**Finding the thickness of a film with (001) faces that gives AgCl (rock salt) a chosen mean nearest-neighbour distance**

At what thickness of a film with (001) faces does AgCl (rock salt) reach a mean nearest-neighbour distance of 2.709 Å, to within 0.002 Å? Calculations with r2SCAN in the unnamed plane-wave code answer this. The set of possible runs is fixed: 5.5, 11.1, 16.6 and 22.2 Å.

The first run, at 22.2 Å, gives 2.755 Å. With the first run at the end of the available range and its result too high, the search can only move one way. Next is 11.1 Å, which gives 2.739 Å.

That was a move in the right direction, though not far enough, so we go on to 5.5 Å, which gives 2.710 Å. That is within the tolerance, and the search is complete.